At which biaxial strain in the (010) plane does the strain normal to the plane of TaNb2CN2 (Imm2) reach -0.8 %, within 0.1 %? Calculations with PBE in the unnamed plane-wave code are used to find out. The accessible settings are limited to -2, -1, +1 and +2 %.

A first calculation at -2 % yields 0.9 %. It is established that a crystal that is stretched in a plane usually gets thinner across it. With the value so far too high, the search continues at +1 %. The result is -0.4 %. The last two runs, joined by a straight line, meet the target near +1.9 %. Of the available settings, +2 % is closest. It gives -0.8 %. The target was -0.8 %. This result is within the tolerance, so no further run is needed.